Screening of crystals that contain arsenic by band gap

Which of 14 crystals that contain arsenic has a band gap of 1.31 eV, within 0.05 eV? The band gap is calculated with LDA in Quantum ESPRESSO, one candidate at a time. The crystal structures had been relaxed beforehand with r2SCAN.

Already available for all candidates is the mean atomic mass:

| candidate | mean atomic mass (u) |
|---|---|
| GaAs (zinc blende) | 72 |
| GaInAsN (P3m1) | 68 |
| Ga5SbAs2P2 (R3m) | 68 |
| AlInAsP (P3m1) | 62 |
| Al4SbAs3 (P-43m) | 57 |
| In5As4P (R3m) | 90 |
| AlGa4In3As8 (Pm) | 78 |
| Sr2TiTaNi2As4 (C222) | 82 |
| Al4As3P (R3m) | 45 |
| Li2SbAsO6 (R3) | 31 |
| Au3AsSe3 (R3c) | 129 |
| ScAl2B5As8 (Cm) | 47 |
| Al3Ga2As5 (R3m) | 60 |
| TaNbAs4 (P2/c) | 96 |

Previous results show that, for crystals that contain arsenic, the mean atomic masses and band gaps mostly move in opposite directions: a higher mean atomic mass goes with a smaller band gap. The choice was made accordingly.

Au3AsSe3 is calculated first: 0.99 eV.

The value falls short of the target. A lower mean atomic mass is chosen, that of In5As4P (90 u), giving 0.00 eV.

Departure from the rule of thumb at In5As4P: the result moved away from the target. More than the mean atomic mass is involved. The search is continued. Since the result is too low, Al3Ga2As5 follows, its mean atomic mass being lower at 60 u. It gives 0.82 eV.

Linear estimate: mean atomic mass about 42 u. The closest remaining candidate is Al4As3P, at 45 u. Result: 1.30 eV.

This crystal is the one sought, and the search ends here.